## Determination of the strain along [100] under uniaxial stress at which SiGeO4 (Cmmm) attains a specified mean nearest-neighbour distance

Which strain along [100] under uniaxial stress gives SiGeO4 (Cmmm) a mean nearest-neighbour distance of 1.8390 Å, to a tolerance of 0.0007 Å? Runs with rigid-ion Morse in LAMMPS settle the question. Results can be obtained at 0, +0.5, +1 and +1.5 % and at no other setting.

The first calculation, at 0 %, yields 1.8346 Å.

The value so far is too low. Since stretching a crystal usually moves its atoms apart, the next setting is +0.5 %, which gives 1.8394 Å.

This falls within the tolerance of the target, so the search ends.

Exactly 1.8390 Å would correspond, on interpolation between the runs, to about +0.458 %.